We want the biaxial strain in the (001) plane that brings the minimum direct gap of Al3Ga2Sb5 (Cm) to 1.384 eV, allowing 0.009 eV either way. Calculations with HSE06@PBE in GPAW settle this. We took structures that had already been relaxed with PBE. We can only run the calculation at -4.5, -3, -1.5 and 0 %.

Our first run is at 0 % and gives 1.188 eV. A first run at the outermost setting gave a value that was too low. The only way to go from there is toward the other end, so we tried -1.5 % next and got 1.285 eV. Drawing a straight line through the last two results puts the target at about -3.0 %. We run at -3 %, the closest setting available, and get 1.348 eV. From a straight line through the two latest points, the target should lie near -3.9 %. At -4.5 %, the nearest available setting, we get 1.378 eV. That is within the tolerance, so the search stops here.